The aim here is to find the pressure at which LiNbO3 (R-3c) attains a density of 4.82 g/cm³, to within 0.03 g/cm³. The answer comes from calculations with PBE, run in Quantum ESPRESSO. Within this study, a crystal can be computed at 0, 5, 10 and 20 GPa only.

The search begins at 0 GPa, where the result is 4.52 g/cm³. It is well established that pressure raises the density. As the current result was too low, the setting 5 GPa was the sensible next choice, and it returned 4.67 g/cm³. On a linear estimate from the last two runs, the target lies near 10.0 GPa. The nearest setting on offer is 10 GPa, with a result of 4.80 g/cm³. This meets the target within the tolerance, and three runs were needed in all.